Finding the pressure at which Mg2Si (antifluorite) reaches a set mean nearest-neighbour distance

Aim of these runs: find the pressure at which the mean nearest-neighbour distance of Mg2Si (antifluorite) comes to 2.6930 Å within 0.0020 Å. Method: LDA, program: GPAW 26.7.0. I can only run the calculations at 0, 1, 2 and 3 GPa.

Run 1, at 0 GPa, gives 2.7088 Å. The last result is too high, and pressure usually brings the atoms closer together. I therefore chose 2 GPa as the next setting. Result: 2.6806 Å.

A straight line through the last two runs reaches the target at about 1.1 GPa. The nearest available setting is 1 GPa, which gives 2.6942 Å. Close enough to 2.6930 Å. I stop the search after three runs.